Finding the biaxial strain in the (0001) plane that gives TaVSiC (R3m) a set mean nearest-neighbour distance

We calculate the mean nearest-neighbour distance of TaVSiC (R3m) with PBE in CP2K at several values of the biaxial strain in the (0001) plane until it equals 2.2286 Å within 0.0008 Å. The search is restricted to the settings -1.2, 0, +1.2 and +2.4 %.

At -1.2 %: 2.2180 Å. Value too low. Since stretching a crystal usually moves its atoms apart, next: 0 %, giving 2.2236 Å. A linear estimate puts the target at about +1.1 %, so +1.2 % is next and gives 2.2289 Å. This is within the tolerance of the target, so the search ends.